Here the task is to find the pressure that brings the volume per atom of B6P (R-3m) to 8.51 Å³, with a tolerance of 0.01 Å³. The runs are done with PET-OMat-S in UPET 0.3.1. Keep in mind that the only settings I am able to compute are 0, 1.5, 3 and 6 GPa.

To start, I take 0 GPa and get 8.76 Å³. I have a value that is too high. Because pressure lowers the volume per atom, the next setting to try is 3 GPa, and it yields 8.63 Å³. A straight line through the last two runs reaches the target at about 5.8 GPa. The nearest setting available is 6 GPa, which gives 8.51 Å³. That is within the tolerance, so I stop here.